**Which pressure gives AlN (wurtzite) the mean nearest-neighbour distance we want?**

For AlN (wurtzite), which pressure gives a mean nearest-neighbour distance of 1.849 Å, within 0.002 Å? I find out by running MEAM calculations in LAMMPS. You can choose among 0, 5, 10 and 20 GPa, since these are the settings at which runs can be done.

At 0 GPa, the first result is 1.893 Å.
The current result is too high. I use the fact that pressure usually brings the atoms closer together to choose the side, and run 10 GPa. The result is 1.869 Å.
A straight line through the last two runs reaches the target at about 18.3 GPa. The nearest setting available is 20 GPa, and it gives 1.849 Å.
Close enough: the search finishes here, after three runs in total.